The aim is to identify, among 8 crystals of three elements, a crystal whose elastic constant C11 is 33.57 GPa to within 7.00 GPa. Candidates are calculated one after another with SevenNet-l3i5 using SevenNet. The mean nearest-neighbour distance of each candidate is known from earlier calculations and is listed below.

| candidate | structure | mean nearest-neighbour distance (Å) |
|---|---|---|
| LuPd4P2 | P4_2/mnm | 2.45 |
| RbNaSe | half-Heusler | 3.29 |
| CoPtSi4 | R-3m | 2.31 |
| Ti2NbN3 | P-3m1 | 2.14 |
| La2CoO4 | I4/mmm | 2.15 |
| TiNiSi2 | P4/mmm | 2.58 |
| Ga2CO | P3m1 | 1.98 |
| MgGeN2 | R-3m | 2.10 |

Among crystals of three elements, a larger mean nearest-neighbour distance has mostly gone with a lower elastic constant C11 in earlier results, and the search uses this as a guide.

For Ga2CO, the first crystal calculated, the elastic constant C11 is 240.13 GPa. To bring the result down, a crystal with a larger mean nearest-neighbour distance is chosen, namely TiNiSi2 at 2.58 Å, and it yields 186.32 GPa. The value is above the target. Next comes a crystal with a larger mean nearest-neighbour distance: RbNaSe, at 3.29 Å. Its result is 31.27 GPa. As the result falls within the tolerance, this crystal is the one the search was for.